**Screening of crystals that contain bismuth by maximum zone-centre phonon frequency without LO shift**

Calculations with SevenNet-l3i5 in SevenNet 0.13.0 were made, one candidate at a time, to find which of 14 crystals that contain bismuth had a maximum zone-centre phonon frequency without LO shift of 647.57 cm⁻¹ within 20.00 cm⁻¹. Earlier calculations had already given the mean nearest-neighbour distance of every candidate. These values are listed below.

\begin{tabular}{lr}
\hline
candidate & mean nearest-neighbour distance (Å) \\
\hline
In5BiSb4 (R3m) & 2.89 \\
NbBiO5 (Cc) & 1.98 \\
AlInBiP (P3m1) & 2.54 \\
Bi4AsBrO4 (C2/m) & 2.42 \\
CuBiO2 (P4mm) & 2.12 \\
NaBi (P4/mmm) & 3.43 \\
Ga2InBiO6 (R3) & 2.04 \\
Li2NbBiO6 (R3) & 2.06 \\
Sc2AlBi3 (P-6m2) & 3.02 \\
NbCu2BiO6 (R-3) & 1.95 \\
AlInBiAs (R3m) & 2.63 \\
ScAlGaBiO6 (R3) & 2.00 \\
BiSbTe3 (Cc) & 2.93 \\
ZrPbBi2O6 (I-42m) & 2.25 \\
\hline
\end{tabular}

For crystals that contain bismuth, a larger mean nearest-neighbour distance had mostly gone with a lower maximum zone-centre phonon frequency without LO shift in earlier results, and this was used to decide which candidate to try. The search began with Ga2InBiO6, which gave 592.73 cm⁻¹. Too low, so the search moved to a smaller mean nearest-neighbour distance, choosing NbCu2BiO6 at 1.95 Å. It gave 648.49 cm⁻¹. This one fell within the tolerance and was taken as the result of the search for 647.57 cm⁻¹.